# Finding the pressure that gives CuBiSeO (P4/nmm) a chosen volume per atom

The question here is at which pressure the volume per atom of CuBiSeO (P4/nmm) reaches 15.433 Å³, to within 0.060 Å³. We answer it with LDA calculations in CP2K. Only a fixed set of settings is available for the runs, namely 0, 2.5, 5, 7.5 and 10 GPa.

Our first calculation is at 0 GPa. The result is 16.765 Å³. The result so far is too high. Since pressure lowers the volume per atom, the next setting should lie on the side that corrects this, so we ran 5 GPa, which gave 15.953 Å³. The last two runs define a straight line, and it meets the target at about 8.2 GPa. Since 7.5 GPa is the nearest setting we can use, we run there and find 15.620 Å³. A straight line through the last two runs reaches the target at about 8.9 GPa. The nearest available setting is 10 GPa, which gives 15.322 Å³. Neither 7.5 GPa nor 10 GPa gives a result within the tolerance, although the target of 15.433 Å³ lies between them and they are neighbours among the available settings. We therefore take 10 GPa as the closest, with 15.322 Å³. If the result changed linearly between the two, the target would be reached at about 9.1 GPa.